Among 14 films that contain zinc, we look for a band gap of 0.777 eV, allowing a tolerance of 0.080 eV. The band gap is computed with PBEsol in Quantum ESPRESSO, one candidate at a time.

Values of the mean nearest-neighbour distance are already available for all candidates from earlier calculations and are summarized in the following table.

```
candidate          crystal structure                     film  mean nearest-neighbour distance (Å)
MgZn2Te2Se(010)                 Imm2                    6.4 Å                                 2.55
Mn2ZnNi(110)                  P4/mmm                    6.1 Å                                 2.46
ZnCu2Hg(110)                    Pmmm                    6.4 Å                                 2.55
Zn2SeS(10-10)                 P6_3mc                   13.4 Å                                 2.31
NbZn2Fe(110)                  P4/mmm                    7.7 Å                                 2.54
CaHfZnIr(110)                  F-43m                    4.7 Å                                 2.66
ZnAu(10-10)                NiAs type                   13.6 Å                                 2.58
MnZnCl2F2(100)                  Cmmm                   10.2 Å                                 2.14
ZnGaTlO4(11-20)                  R3m                    5.1 Å                                 1.94
Zn2GeO4(110)                   I-42d                   10.1 Å                                 1.80
Zn2NCl(010)                   Pna2_1                   10.9 Å                                 1.97
CdZnS2(11-20)                    R3m                   11.8 Å                                 2.34
Mg3Zn2CdO6(10-10)                  –  10 Å, Cd at the surface                                 2.06
Zn5TeSe3S(010)                  Imm2                    4.0 Å                                 2.35
```

Earlier results for films that contain zinc show a tendency for the band gap to be smaller when the mean nearest-neighbour distance is larger. This is used to guide the selection. The first candidate is Zn2GeO4(110), with a band gap of 1.748 eV. With the result above the target, we continue with MnZnCl2F2(100), whose mean nearest-neighbour distance is larger at 2.14 Å. It gives 0.778 eV. This crystal matches the target of 0.777 eV within the tolerance and is the one that was looked for.